I looked for the thickness of a film with (10-10) faces at which the band gap of BP (wurtzite) hits 0.631 eV (tolerance 0.010 eV), using rSCAN in GPAW 26.7.0. Geometries come from an earlier relaxation with PBEsol. Runs are only available at 8.3, 11, 13.8 and 16.5 Å.

At 11 Å the result is 0.699 eV. Too high, but one run can't show which way to move. A second run at 13.8 Å: 0.627 eV. That meets the target of 0.631 eV within the tolerance, so no further runs are needed.